# Finding the biaxial strain in the (010) plane at which Zr2TiGeO8 (Cm) reaches a target density

Calculations with r2SCAN in VASP are used to locate the biaxial strain in the (010) plane at which Zr2TiGeO8 (Cm) has a density of 4.748 g/cm³, within 0.010 g/cm³. Calculations are available only at -3.6, -2.4, -1.2 and 0 %.

A first calculation at 0 % yields 4.550 g/cm³.

It is known that stretching a crystal usually lowers its density. Given a result that is too low, the search continued with -1.2 %, which gave 4.615 g/cm³.

A straight line through the previous two results crosses the target at about -3.7 %. Taking the nearest available setting, -3.6 %, yields 4.750 g/cm³.

This meets the target 4.748 g/cm³ within the tolerance, and no further run is needed.